Out of 10 crystals that contain caesium, I want one whose mean nearest-neighbour distance comes to 2.628 Å within 0.060 Å. The calculations use r2SCAN in GPAW 26.7.0, and I do them for one candidate at a time. For each candidate I already have the mean atomic mass:

```
candidate                  mean atomic mass (u)
CsMnI3 (P6_3/mmc)                        113.71
CsCdI3 (cubic perovskite)                125.20
Cs3HBr2 (P-6m2)                           93.26
Cs2IBr (Heusler)                         118.16
Cs2SnBr5Cl (I4mm)                         91.06
Cs2YAgBr6 (Fm-3m)                         94.20
CsCdAs3O6 (R3)                            51.46
CsCrCl3 (C2/m)                            58.25
CsKHfH6O6 (R3)                            30.17
Cs2Li2Br3Cl (P4mm)                        69.36
```

Among crystals that contain caesium, a higher mean atomic mass has mostly gone with a larger mean nearest-neighbour distance in earlier results, so I chose the next candidate on that basis.

The first calculation, for CsCdI3, gives a mean nearest-neighbour distance of 3.238 Å. Above the target, so next comes Cs2YAgBr6, whose mean atomic mass is lower at 94.20 u. It gives 3.030 Å. A straight line through the last two results puts the target at a mean atomic mass of about 34.29 u. Of the remaining candidates, CsKHfH6O6 comes nearest (30.17 u), and it gives 1.300 Å. A linear estimate from the last two results points to a mean atomic mass near 79.32 u. The closest remaining crystal is Cs2Li2Br3Cl, at 69.36 u, which gives 2.772 Å. Linear estimate from the last two results: a mean atomic mass of about 65.53 u. Nearest remaining candidate: CsCrCl3, with 58.25 u. Result: 2.643 Å. That matches the target of 2.628 Å, and the search ends after five runs.